## Search over biaxial strain in the (0001) plane for a given strain normal to the plane of AlCuC2O6 (R-3)

The aim of this series of runs is to find the biaxial strain in the (0001) plane at which the strain normal to the plane of AlCuC2O6 (R-3) reaches 1.153 %, within 0.200 %. Each run is a PBEsol calculation in the unnamed plane-wave code. The settings available for runs are -1.5, -0.75, +0.75 and +1.5 %, and each run uses exactly one of them.

At -0.75 %, the starting point, the calculation yields 0.753 %.

The result up to here was too low. Given that a crystal that is stretched in a plane usually gets thinner across it, the appropriate next setting was -1.5 %, and it gave 1.530 %. No setting met the tolerance. -1.5 % and -0.75 % are neighbouring settings whose results lie on either side of the target of 1.153 %, but neither comes close enough. The closer of the two is -1.5 %, with 1.530 %, and a straight line between the two results reaches the target at about -1.14 %.